**Determination of the share of Pt replaced by Pd that yields a target mean nearest-neighbour distance in CrPt3 (Cu3Au type)**

The target is a mean nearest-neighbour distance of 2.689 Å for CrPt3 (Cu3Au type), within 0.002 Å. The corresponding share of Pt replaced by Pd is located by a sequence of LDA calculations in the unnamed plane-wave code. Only the settings 0, 33.3, 50, 83.3 and 100 % are accessible to the calculations.

Starting at 100 %, the calculation returns 2.682 Å. The search began at an extreme of the available settings. The value obtained there was too low, which leaves only settings on one side. Of these, 50 % is taken next and gives 2.695 Å. From a linear estimate based on the last two runs, the target lies at about 73 %. The next run is therefore made at 83.3 %, the nearest available setting, and gives 2.685 Å. The search ends without a suitable setting. Although 2.689 Å lies between the results for the adjacent settings 50 % and 83.3 %, both fall outside the tolerance. The nearer result is that for 83.3 %, 2.685 Å, and a straight line between the two reaches the target at about 70 %.